The task in this exercise is to find the strain along [0001] under uniaxial stress that brings the density of states near the Fermi level of YGa2 (P6/mmm) to 0.430 states/eV per atom, to within 0.007 states/eV per atom, using PBEsol as implemented in VASP 6.6.1. Calculations are available only at the following settings: -3, -1.5, 0, +1.5 and +3 %.

The first run, at 0 %, gives 0.415 states/eV per atom. The value is too low, but one result does not show the direction. A second run at -3 % gives 0.498 states/eV per atom. Now the target is bracketed by -3 % and 0 %. A run at -1.5 % yields 0.449 states/eV per atom. Both neighbours, -1.5 % and 0 %, miss the target of 0.430 states/eV per atom, although it lies between their results. The nearer is 0 %, with 0.415 states/eV per atom. By linear interpolation, the target would be met at about -0.7 %.